Screening of crystals of space group P-4m2 for a given effective electron mass

Calculations with r2SCAN in VASP were used to find which of 13 crystals of space group P-4m2 has an effective electron mass of 0.360 mₑ, within 0.020 mₑ. We calculated one candidate at a time. Earlier calculations provide the band gap for every candidate. These values are given in the following table.

| candidate | band gap (eV) |
|---|---|
| YGaP2 | 0.509 |
| InBN2 | 1.121 |
| ZnPbS2 | 0.897 |
| Cs2K3CuTeO2 | 1.103 |
| KIn3P2Te2 | 0.593 |
| In3AgP2Se2 | 0.425 |
| Cs2K3NaTeO2 | 0.403 |
| YGaN2 | 0.794 |
| CsRb3Ag2Bi2F12 | 2.933 |
| LaTaO4 | 2.425 |
| GaBP2 | 0.689 |
| AlB3N4 | 3.919 |
| YGaAs2 | 0.300 |

Earlier results for crystals of space group P-4m2 show that those with a larger band gap mostly have a larger effective electron mass. This trend guides the choice of candidates.

1. LaTaO4 was calculated first and gave an effective electron mass of 0.849 mₑ.
2. The value was too high. The next candidate, YGaAs2, has a smaller band gap of 0.300 eV, and it gave 0.157 mₑ.
3. The last two results define a straight line that reaches the target at a band gap of about 0.923 eV. The nearest remaining candidate, ZnPbS2 with 0.897 eV, gave 0.357 mₑ.

It is therefore the crystal that was looked for. The search required three runs.